Target: a reflectance at 589 nm of 28.4 %, within 2.0 %, among 10 crystals with the cubic perovskite structure. Calculations are PBEsol in VASP, one candidate per run.

The band gap for every candidate is known from previous runs. Here they are:

| candidate | band gap (eV) |
|---|---|
| TiPbSe3 | 0.00 |
| MoPbO3 | 0.00 |
| NaCdF3 | 2.47 |
| BaMoO3 | 0.00 |
| HfPbO3 | 2.39 |
| GdGaO3 | 1.70 |
| CaTiO3 | 1.86 |
| GeSnO3 | 1.72 |
| LaYO3 | 2.04 |
| PbTiO3 | 1.56 |

From what I have seen before for crystals with the cubic perovskite structure, the reflectance at 589 nm tends to fall as the band gap rises. I pick candidates on that basis.

The first candidate is HfPbO3, and its reflectance at 589 nm comes out as 23.2 %. That is too low, so next is a crystal with a smaller band gap: LaYO3, at 2.04 eV. It gives 20.8 %. The result for LaYO3 moved away from the target, against the rule of thumb, so the band gap is not all that counts. To bring the value up I chose GdGaO3, whose band gap of 1.70 eV is smaller. Its result is 21.6 %. Too low. I moved to PbTiO3, whose band gap is smaller (1.56 eV), and got 29.7 %. This is within tolerance, so the search ends here after four runs.